**The biaxial strain in the (0001) plane at which LiAlO2 (R-3m) attains a specified band gap**

At which biaxial strain in the (0001) plane does the band gap of LiAlO2 (R-3m) reach 8.178 eV, within 0.070 eV? This is determined here through rSCAN calculations in VASP. The admissible settings are limited to -2.4, -1.2, 0, +1.2 and +2.4 %.

A first calculation is made at +2.4 %, with the result 6.874 eV. An extreme setting was used for the first run, and the resulting value fell short of the target. The remaining settings all lie on one side of it. Of these, 0 % came next and gave 7.595 eV. The straight line through the previous two results meets the target at about -1.9 %. Taking the nearest available setting, -2.4 %, the value obtained is 8.216 eV. The value is sufficiently close to the target of 8.178 eV, and the search is complete after three runs.